Using r2SCAN in the unnamed code, I calculated the band gap for one candidate at a time, to find which of 13 crystals that contain zirconium reaches 1.01 eV within 0.05 eV. The calculations used crystal structures that had previously been relaxed with r2SCAN+D3(BJ).

Below is the mean atomic mass of every candidate, which did not need to be calculated:

```
candidate           mean atomic mass (u)
Zr3SeS5 (R3)                          57
ZrHf2WSe3S5 (Pm)                      86
ZrSe2 (CdI2 type)                     83
ZrHf3Se3S5 (Cm)                       85
ZrWS4 (P-3m1)                         67
ZrHfV2Se8 (C2/m)                      84
ZrS2 (CdI2 type)                      52
NaZr2HO5 (Cm)                         32
ZrHf2Te2S4 (C2/m)                     92
ZrHf3Te3Se3S2 (Cm)                   109
Zr3Hf2S10 (C2/m)                      63
ZrTe2 (Cmce)                         115
Zr2SeS3 (Cm)                          60
```

To choose the next candidate, I relied on earlier results for crystals that contain zirconium: those with a higher mean atomic mass mostly show a smaller band gap.

The first candidate was ZrHf2Te2S4, for which the band gap came out as 0.61 eV. The result being too low, the next candidate was ZrSe2, which has a lower mean atomic mass (83 u). It gave 0.60 eV. This went against the rule of thumb: with ZrSe2, the value moved further from the target. Evidently the mean atomic mass is not the only factor, and I continued. To bring the value up, the next crystal needed a lower mean atomic mass. I took ZrWS4, with 67 u, and the result was 0.00 eV. The result for ZrWS4 moved away from the target, against the rule of thumb, so the mean atomic mass is evidently not all that counts. I continued the search nonetheless. As the value was too low, I moved to NaZr2HO5, whose mean atomic mass of 32 u is lower. It gave 3.27 eV. On a straight line through the two latest results, the target corresponds to a mean atomic mass of about 56 u. Among the remaining crystals, Zr3SeS5 is closest at 57 u. It gave 1.07 eV. A straight line through the last two results puts the target at a mean atomic mass of about 58 u. Of the candidates left, Zr2SeS3 comes nearest, at 60 u, and it gave 1.02 eV. This crystal is therefore the one sought, found after six runs.